Screening of crystals that contain arsenic by volume per atom

The aim is to find, among 12 crystals that contain arsenic, one with a volume per atom of 28.700 Å³ within 0.400 Å³. Candidates are calculated one after the other with SCAN+rVV10 in VASP. The known mean atomic mass of the candidates is as follows.

```
candidate	structure	mean atomic mass (u)
Ga3InAs4	P-43m	77.96
In3AsP2	I-4m2	80.22
Ga3AsP2	I-4m2	57.67
Al3CuAs2Se2	P-4m2	56.53
AsS	rock salt	53.49
As2H2C9S2Cl2	P-1	23.23
Al3AsP2	P-4m2	36.30
CdPbAs2	I-42d	117.36
Al3CuAs2Te2	P-4m2	68.69
In4SbAs2P	P-42m	95.23
AlGaIn4As6	P3m1	83.79
Al3CuAs2S2	P-4m2	44.81
```

Earlier results for crystals that contain arsenic show that those with a higher mean atomic mass mostly have a larger volume per atom. This trend guides the choice of candidates.

For the first candidate, Ga3AsP2, the volume per atom comes out as 20.879 Å³.

Being below the target, this calls for a higher mean atomic mass. CdPbAs2, at 117.36 u, gives 29.293 Å³.

This lies above the target. With its lower mean atomic mass of 95.23 u, In4SbAs2P is calculated next and gives 28.838 Å³.

This crystal satisfies the tolerance and is the one looked for, and the search concludes after three runs.